The question is which strain along [010] under uniaxial stress gives Si4Ge3Sn3 (Imm2) a volume per atom of 25.307 Å³, within a tolerance of 0.009 Å³. Each step is a calculation with SevenNet-0, carried out in SevenNet. Because runs can only be performed at -0.75, 0, +0.75 and +1.5 %, the question comes down to choosing among these settings.

To begin with, a run at +0.75 % gives 25.367 Å³. It is known that stretching a crystal usually gives it more volume. Since the value found so far is too high, the search shifts accordingly to -0.75 %, where the result is 25.245 Å³.

A linear estimate from the last two runs points to roughly +0.01 %, so the next run uses the nearest available setting, 0 %, and yields 25.305 Å³. The result sits close enough to the target to count as a hit, and the search finishes after three runs.